**Screening crystals that contain ruthenium by formation energy**

One at a time, 12 crystals that contain ruthenium are calculated with PBEsol in the unnamed code until one reaches a formation energy of -0.203 eV/atom, within 0.040 eV/atom. The table lists the mean nearest-neighbour distance for each candidate, taken from earlier calculations.

| candidate | structure | mean nearest-neighbour distance (Å) |
|---|---|---|
| PdRu3Si2Ge2 | Pm | 2.4343 |
| AlRu5 | P-62m | 2.6502 |
| Ta4CrRu3N4 | I4mm | 2.0926 |
| RuO2 | Pa-3 | 1.9720 |
| Ta4Cr3RuN4 | I4mm | 2.0667 |
| RuMoSi | P-62m | 2.4383 |
| Co2IrRuSi4 | Pm | 2.3244 |
| Co2RuMo | P4/mmm | 2.5636 |
| RuMo2 | CdI2 type | 2.6384 |
| RuSn2 | I4/mcm | 2.7756 |
| RuGe2 | I4/mcm | 2.5439 |
| BaCaRu2O6 | P4/mmm | 2.1077 |

The choice draws on earlier results for crystals that contain ruthenium: there, a larger mean nearest-neighbour distance usually comes with a higher formation energy.

The first run, on PdRu3Si2Ge2, yields -0.501 eV/atom. This is too low, so the next candidate has a larger mean nearest-neighbour distance: Co2RuMo, at 2.5636 Å. It gives -0.023 eV/atom. A linear estimate gives a mean nearest-neighbour distance of about 2.5149 Å for the target. Among those left, RuGe2 with 2.5439 Å is closest, and its value is -0.201 eV/atom. This crystal is the one sought, and the search ends.